## Screening crystals of space group R-3m for a target minimum direct gap

Among 10 crystals of space group R-3m, we want one with a minimum direct gap of 4.725 eV, accepting a deviation of up to 0.100 eV. The candidates are run one by one with PBE0@PBE in GPAW. The crystal structures were relaxed beforehand with PBEsol, a different method from the one used for these values. To guide the choice, the table gives the mean atomic mass of every candidate, which we already have.

```
candidate,mean atomic mass (u)
KLaO2,52.5
KLaTe2,108.3
ZrHfO4,55.6
LiAg3H4F8,30.4
LuAgS2,86.7
MgGeN2,31.2
MgZrN2,35.9
MgCdSe2,73.7
SiGe5N8,35.9
KNaF2,25.0
```

For crystals of space group R-3m, previous results suggest that the mean atomic mass and the minimum direct gap tend to move in opposite directions: a higher mean atomic mass mostly means a smaller minimum direct gap. The search makes use of this.

A first run for KNaF2 yields 9.160 eV. The result is above the target, which points to a crystal with a higher mean atomic mass. Next is LuAgS2 (86.7 u), giving 4.145 eV. A linear estimate from the two most recent results gives a mean atomic mass of about 79.6 u. The nearest remaining crystal is MgCdSe2, with 73.7 u, and it gives 2.301 eV. Here the rule of thumb fails. MgCdSe2 moves away from the target, so more than the mean atomic mass matters. Since the value is too low, we picked MgZrN2, which has a lower mean atomic mass of 35.9 u. The result is 3.975 eV. Too low. We therefore moved to a lower mean atomic mass and took LiAg3H4F8, with 30.4 u. It yields 4.709 eV. This is within the tolerance, so this crystal is the one sought.